The aim was to find the strain along [11-20] under uniaxial stress for which the volume per atom of Al4Se3S (P3m1) equals 23.64 Å³ to within 0.01 Å³. To this end, PBE+D3(BJ) calculations were run with the unnamed code. Calculations can be performed only at the following settings: -1, -0.5, 0, +0.5 and +1 %.

A first calculation was made at 0 %, yielding 23.77 Å³. A value that is too high has been obtained up to this point. Since stretching a crystal usually gives it more volume, the setting -1 % is selected next, and the result is 23.64 Å³. The target of 23.64 Å³ is thus met within the tolerance, and the search is ended after two runs.